To find a crystal among 10 crystals that contain aluminium with a bulk modulus of 48.42 GPa to within 6.00 GPa, sequential PET-OMAD-S calculations were carried out in UPET 0.3.1.

Prior calculations supplied the formation energy for the candidates, which is tabulated as follows.

| candidate | structure | formation energy (eV/atom) |
|---|---|---|
| Al3Ga3Sb2As2P2 | Pm | −0.274 |
| Al5As2P3 | R3m | −0.507 |
| La2Al2Au6SiSn | C2/m | −0.587 |
| NbAlRh2 | P4/mmm | −0.765 |
| Al2In2Sb3As | Amm2 | −0.126 |
| HfAlIrRu | F-43m | −0.926 |
| AlGaSeS2 | Cm | −0.770 |
| Al2Ga2Se5S | Cm | −0.655 |
| AlGaIn2S6 | R3 | −0.679 |
| Sc2Ta2AlGa3Si4 | C2 | −0.361 |

Earlier results for crystals that contain aluminium showed that those with a higher formation energy mostly had a lower bulk modulus. This trend guided the choice of candidates.

For Sc2Ta2AlGa3Si4, calculated first, the bulk modulus came out as 121.51 GPa. This result was too high, so a crystal with a higher formation energy was taken next: Al2In2Sb3As, with −0.126 eV/atom, gave 50.18 GPa. The search among crystals ended here, as this candidate matched the target within the tolerance.